At which biaxial strain in the (010) plane does SeS2 (C2) reach an in-plane stress of -0.7 GPa, within 0.1 GPa? Runs with PBE+D3(BJ) in the unnamed plane-wave code answer this. The grid of settings is fixed at -2, -1, +1 and +2 %, so every run has to use one of these.

Run 1: -2 %, result -1.4 GPa. Current result: too low. Because more stretching needs more tensile stress, -1 % is the setting to try next. The run gives -0.7 GPa. The target is met within tolerance after two runs. No further runs.